# Worked example: which strain along [11-20] under uniaxial stress yields the wanted uniaxial stress for Al4AsP3 (R3m)

Problem: at which strain along [11-20] under uniaxial stress does the uniaxial stress of Al4AsP3 (R3m) reach 0.49 GPa, within 0.10 GPa? We answer this with calculations using PET-OMAD-S+D3(BJ) in UPET. The calculations are limited to the settings -1, -0.5, +0.5 and +1 %.

The first run is at +1 %. It gives 1.04 GPa.

We have a value that is too high. It is known that more stretching needs more tensile stress. That points the search toward −0.5 %. With −0.5 % we obtain −0.59 GPa.

From the last two points, a straight line predicts the target at roughly +0.49 %. We choose +0.5 %, which is closest. The result is 0.51 GPa.

This is within the tolerance. The search ends here.

All runs from this exercise are collected in the following table. The order is the order of calculation.

```
strain (%)  uniaxial stress (GPa)
1                            1.04
−0.5                        −0.59
0.5                          0.51
```